Target: a volume per atom of 22.25 Å³, within 0.80 Å³. Candidates: 11 crystals that contain bromine. Each is calculated in turn with PBE in ABINIT.

The table lists the known mean atomic mass of each candidate.

| candidate | structure | mean atomic mass (u) |
|---|---|---|
| CsGeBr3 | cubic perovskite | 89.05 |
| CsPbBr3 | cubic perovskite | 115.96 |
| K2SeBr6 | I4/mmm | 70.73 |
| Li4BrCl3 | R-3m | 26.75 |
| CsCaBr3 | cubic perovskite | 82.54 |
| CsRbSn4Br5Cl5 | P1 | 79.37 |
| NaBr | zinc blende | 51.45 |
| Li4AgBr5 | I4/mmm | 53.52 |
| AgBr | rock salt | 93.89 |
| NaLiBrCl | R3m | 36.32 |
| Li2BrCl | R-3m | 32.31 |

For crystals that contain bromine, earlier results link the mean atomic mass to the volume per atom. A higher mean atomic mass mostly means a larger volume per atom. Candidates are chosen accordingly.

1. CsPbBr3 is calculated first. It gives 43.43 Å³.
2. Too high. The next pick is NaBr, whose mean atomic mass is lower, at 51.45 u. It gives 36.67 Å³.
3. The value lies above the target. So the next candidate should have a lower mean atomic mass. Li4BrCl3 is chosen, at 26.75 u. Its result is 18.08 Å³.
4. The last two results define a straight line. It reaches the target near a mean atomic mass of 32.29 u. Li2BrCl is the nearest candidate left, at 32.31 u. It gives 19.04 Å³.
5. The last result is too low. A crystal with a higher mean atomic mass is next. This is NaLiBrCl, with a mean atomic mass of 36.32 u. It gives 22.15 Å³.

This crystal is the one sought. The search ends after five runs.